The question is at which biaxial strain in the (0001) plane the volume per atom of Ga3InTe4 (P3m1) reaches 31.4 Å³, within 0.1 Å³. Calculations with PBE+D3(BJ) in GPAW are used to answer it. Calculations are available only at -1.6, -0.8, 0, +0.8 and +1.6 %.

At -1.6 %, the first calculation gives 30.4 Å³. Because stretching a crystal usually gives it more volume, the search can respond to a value that is too low in a definite way. It continues with -0.8 %. That run gives 30.7 Å³. Fitting a straight line through the last two runs suggests about +1.07 %. At +0.8 %, the nearest available setting, the value is 31.4 Å³. With this value the target is reached within the tolerance. The search is complete.